The goal is the biaxial strain in the (001) plane that brings the volume per atom of CaCu2O3 (Pmmn) to 12.14 Å³, with a tolerance of 0.01 Å³. The runs use r2SCAN in the unnamed code. The search is limited to the settings -1, -0.5, 0, +0.5 and +1 %.

Starting at +0.5 %, the calculation gives 12.24 Å³. Because stretching a crystal usually gives it more volume, a result that is too high points to 0 % as the next setting. That run gives 12.19 Å³. A straight line through the last two runs reaches the target at about -0.50 %. The nearest available setting is -0.5 %, which gives 12.14 Å³. The target of 12.14 Å³ is met within the tolerance, so no further run is needed.

All runs described above appear in the table below, in the order in which they ran.

| strain (%) | volume per atom (Å³) |
|---|---|
| 0.5 | 12.24 |
| 0 | 12.19 |
| -0.5 | 12.14 |